Progress report: biaxial strain in its plane and the density of states near the Fermi level of VMn2SbTe5 (single layer)

The question for VMn2SbTe5 (single layer) is at which biaxial strain in its plane its density of states near the Fermi level reaches 0.47 states/eV per atom, within 0.01 states/eV per atom. I am answering it with PBE calculations in GPAW 26.7.0 with local orbitals. All structures were relaxed beforehand with PBEsol, and I kept them fixed for the calculations reported here. Runs are possible only at 0, +1, +2 and +3 %, so the answer has to come from these settings.

I started at 0 %, which gives 0.60 states/eV per atom. Since the first value, taken at one end of the available settings, was too high, the remaining candidates all lie on a single side. Next comes +1 %, and it gives 0.56 states/eV per atom. A straight line through the last two runs reaches the target at about +3.3 %. The nearest available setting is +3 %, which gives 0.47 states/eV per atom. This meets the target within the tolerance, so I concluded the search after three runs.